## Screening films with (11-20) faces by ionisation energy

I looked for one of 12 films with (11-20) faces with an ionisation energy of 7.2 eV within 0.1 eV, calculating the candidates one by one with PBE in GPAW 26.7.0. From earlier calculations, the band gap of each candidate is as follows:

| candidate | crystal structure | film | band gap (eV) |
|---|---|---|---|
| HgZnTe2(11-20) | P3m1 | 4.5 Å | 2.0 |
| Cd2SeS(11-20) | R3m | 4.3 Å | 2.0 |
| Zn2CdTe3(11-20) | P3m1 | 8.9 Å | 1.6 |
| CrAuO2(11-20) | R-3m | 4.6 Å | 0.2 |
| PbSb2O6(11-20) | P-31m | 8.1 Å | 2.3 |
| AlInAsP(11-20) | R3m | 4.1 Å | 1.9 |
| CaCd2As2(11-20) | P-3m1 | 8.9 Å | 0.4 |
| YInN2(11-20) | R-3m | 6.9 Å | 0.2 |
| In2BAs3(11-20) | P3m1 | 4.1 Å | 1.5 |
| AgInTe2(11-20) | R3m | 4.7 Å | 1.5 |
| AlGa2AsP2(11-20) | P3m1 | 7.8 Å | 1.3 |
| SnPbTeSe(11-20) | R3m | 8.9 Å | 0.8 |

For films with (11-20) faces, previous results suggest that where the band gap is larger, the ionisation energy is mostly higher too. I let that guide the search.

For YInN2(11-20), the first candidate, the ionisation energy came out as 3.8 eV.

With the result too low, I turned to PbSb2O6(11-20), which has a larger band gap (2.3 eV), and obtained 7.2 eV.

This crystal fits the target, so no further candidates needed checking.